This search looks for the strain along [11-20] under uniaxial stress at which the volume per atom of ScAl2InO6 (P-3m1) comes to 10.639 Å³, within 0.008 Å³, using PBEsol in VASP. The search is limited to the settings -2, -1, 0, +1 and +2 %.

A first run at +2 % returns 10.707 Å³. The value so far is too high. Since stretching a crystal usually gives it more volume, the search moves to 0 %, which gives 10.635 Å³. After two runs, the setting 0 % gives 10.635 Å³ and so meets the target. An interpolation between the runs places a value of exactly 10.639 Å³ near +0.11 %.